At which strain along [0001] under uniaxial stress does the mean nearest-neighbour distance of LiSbTe2 (P-3m1) reach 3.0354 Å, within 0.0020 Å? We answer this with calculations using r2SCAN in VASP. Runs are available at -3, -2, -1 and 0 % and at no other settings.

A first calculation at -1 % yields 3.0389 Å. A value that is too high can be corrected with some basic physics: stretching a crystal usually moves its atoms apart. So we move to -3 %. This gives 3.0226 Å. Since -3 % and -1 % bracket the target, the next run goes in between, at -2 %. The result is 3.0300 Å. None of the available settings gives a result within the tolerance. The target of 3.0354 Å falls between the results for -2 % and -1 %, which are neighbours. The closest is -1 %, with 3.0389 Å. Linear interpolation between the two results suggests the target would be met at about -1.4 %.